At which strain along [100] under uniaxial stress does the density of TiTaWMo (Pmmn) reach 13.002 g/cm³, within 0.010 g/cm³? r2SCAN calculations in VASP answer this. The entries for this crystal cover -3, -1.5, 0, +1.5 and +3 % and no other settings.

A first calculation at 0 % yields 12.885 g/cm³. The value so far is too low. Since stretching a crystal usually lowers its density, the next run uses -3 %, which gives 13.000 g/cm³. This value is close enough to 13.002 g/cm³, so no further runs are needed. Total: two runs.